### On finding a specified volume per atom among crystals of space group Cmcm that contain beryllium

One of 9 crystals of space group Cmcm that contain beryllium is to be identified whose volume per atom comes to 16.47 Å³, within 0.40 Å³. The candidates are calculated in turn with PBE in VASP 6.6.1. The table below gives the known mean atomic mass of every candidate.

| candidate | mean atomic mass (u) |
|---|---|
| BeB | 9.91 |
| BeS | 20.54 |
| DyBe | 85.76 |
| ScBe | 26.98 |
| BeC | 10.51 |
| Be | 9.01 |
| MgBeS3 | 25.90 |
| BeH2 | 3.68 |
| Be2S | 16.69 |

The selection relies on a trend found earlier for crystals of space group Cmcm that contain beryllium: a higher mean atomic mass mostly accompanies a larger volume per atom.

Starting with Be2S, one obtains 15.10 Å³.

Since the value is too low, the search moves to a higher mean atomic mass and takes MgBeS3 (25.90 u), which yields 17.44 Å³.

Joining the two most recent results by a straight line indicates a mean atomic mass of about 22.08 u. Among those left, BeS (20.54 u) lies nearest and gives 16.39 Å³.

This is the crystal that was looked for, and the search stops here.